The question now is which of 10 crystals of space group Pmc2_1 has a volume per atom of 14.3 Å³, to within 0.2 Å³. I calculate the volume per atom with PET-OMat-S in UPET, one candidate at a time. For every candidate the mean atomic mass is known in advance, as the following table shows.

```
candidate  mean atomic mass (u)
Hf2SiGe                     114
BaTi2PbO6                    54
MnFeP2                       43
GaInAsN                      68
Al2CoCu                      44
MnZnO2                       38
ScGaN2                       36
NiRuGe2                      76
TiIrSi2                      74
Ta2SiGe                     116
```

Earlier results tell me that, for crystals of space group Pmc2_1, the volume per atom mostly follows the mean atomic mass. This guides which candidate I try next. I start with MnFeP2, whose volume per atom comes out at 11.6 Å³. The value falls short, so I look for a higher mean atomic mass and pick NiRuGe2, at 76 u. Its result is 14.3 Å³. The result lies within the tolerance of the target, which makes this the crystal I wanted.